Out of 11 crystals that contain gallium, we want one whose volume per atom comes to 23.174 Å³, with a tolerance of 0.800 Å³. The volume per atom is computed with PET-OMAD-S in UPET, one candidate after another.

Before starting, here is the mean atomic mass of every candidate, taken as known.

\begin{tabular}{lrr}
\hline
candidate & structure & mean atomic mass (u) \\
\hline
Ga5In3Sb8 & Pm & 104 \\
Ga4InAs5 & R3m & 77 \\
HfGaAu & P-6m2 & 148 \\
Li2Ga2SnAs & P3m1 & 58 \\
Al2GaIn3AsP5 & Cm & 58 \\
Al3GaSb2As2 & R3m & 68 \\
Al5GaN6 & P4/mmm & 24 \\
Sr6GaAs5 & P6\_3/mcm & 81 \\
Ga4Te3Se3 & Pm & 90 \\
AlGa3As2P2 & Cm & 56 \\
Al3Ga2BN6 & P3m1 & 26 \\
\hline
\end{tabular}

For crystals that contain gallium, earlier results suggest that the mean atomic mass and the volume per atom rise together: a higher mean atomic mass mostly means a larger volume per atom. The choice of candidate follows this rule.

First we calculate Sr6GaAs5 and get 33.274 Å³.

The value is above the target, so we go to a lower mean atomic mass. Al3Ga2BN6, with 26 u, gives 10.053 Å³.

That is too low, so we move to a crystal with a higher mean atomic mass: Ga4InAs5, at 77 u. It gives 23.819 Å³.

Ga4InAs5 meets the target with 23.819 Å³, after three runs.